### Matching a wanted change in volume per atom within point defects in crystals that contain selenium

The goal is a crystal with a change in volume per atom of 3.067 %. A deviation of up to 0.100 % is accepted. There are 11 point defects in crystals that contain selenium to choose from. We calculate them one by one with PBE+D3(BJ) in GPAW 26.7.0. The distance to the site's neighbours of each candidate is known from earlier calculations. The values are listed below.

```
candidate    crystal structure                                                             defect  mean distance to neighbours (Å)
MoSe2                 P6_3/mmc  W-doped, −3% biaxial strain in the (0001) plane, cell of 24 atoms                            2.514
V2Mo2Se3S5                P3m1                                                           16.7% As                            2.600
CrMoSe2S2                 P3m1                                                              25% I                            2.844
Ga2In2TeSe3               P3m1                                         Sn-doped, cell of 32 atoms                            2.760
W3MoSe8                   Pmm2                                                           12.5% Br                            2.650
WMoSeS3                   P3m1                                                            8.33% P                            2.427
Zr2SeS3                   P3m1                                         Sb-doped, cell of 24 atoms                            2.923
Mo4Se5S3                    Pm                                                             10% As                            2.532
ZrHfSe3S                  P3m1                                         Bi-doped, cell of 24 atoms                            3.029
ZrHfSe2S2                   Pm                                         Br-doped, cell of 24 atoms                            2.805
TaMoSeS3                  P3m1                                                           16.7% As                            2.561
```

In earlier results for point defects in crystals that contain selenium, the distance to the site's neighbours and the change in volume per atom mostly rise together. A larger distance to the site's neighbours thus points to a larger change in volume per atom. This guides the choice.

First comes W3MoSe8 with 12.5% Br. Its result is 1.174 %. Since the result is too low, CrMoSe2S2 with 25% I comes next. Its distance to the site's neighbours of 2.844 Å is larger. The calculation gives 3.117 %. This meets the target of 3.067 %, so the search ends here.